We screened 13 crystals of the Cu3Au type for a Debye temperature of 294.27 K, within 10.00 K, by calculating one candidate at a time with r2SCAN in VASP. The mean atomic mass, already known for every candidate, is listed in the following table.

```
candidate  mean atomic mass (u)
YGa3                      74.52
ScGa3                     63.53
La3Mg                    110.26
InAu3                    176.43
YNi3                      66.25
Mg3Sn                     47.91
MnCu3                     61.39
NiHg3                    165.12
GaRu3                     93.23
Ni3Si                     51.04
ZrPd3                    102.62
Cd3Mo                    108.30
Pt3Ge                    164.47
```

Previous results on crystals of the Cu3Au type showed the mean atomic mass and the Debye temperature mostly moving in opposite directions, those with a higher mean atomic mass having a lower Debye temperature. This guided the search.

The calculation for YNi3, the first candidate, yielded 369.93 K.

The value lay above the target, and the search moved to a higher mean atomic mass. The candidate GaRu3, with a mean atomic mass of 93.23 u, gave 297.51 K.

This crystal was therefore identified as the one sought, and the search ended after two runs.